We want to find the biaxial strain in the (11-20) plane at which HfCo6Si2Ge4 (P-6m2) has a volume per atom of 12.323 Å³, give or take 0.030 Å³. The runs use PBEsol in VASP. We can run the calculation at -2, -1, 0, +1 and +2 %, and at no other setting.

A first run at −1 % yields 12.166 Å³. The result so far is too low, and stretching a crystal usually gives it more volume. On that basis the search continues with +1 %, which returns 12.500 Å³.

From the last two runs, a linear estimate gives about −0.1 %. At 0 %, the nearest available setting, the result is 12.331 Å³. The result lies within the tolerance, which completes the search after three runs.

All runs from this section are summarised below, listed in the order in which they were done.

| strain (%) | volume per atom (Å³) |
|---|---|
| −1 | 12.166 |
| 1 | 12.500 |
| 0 | 12.331 |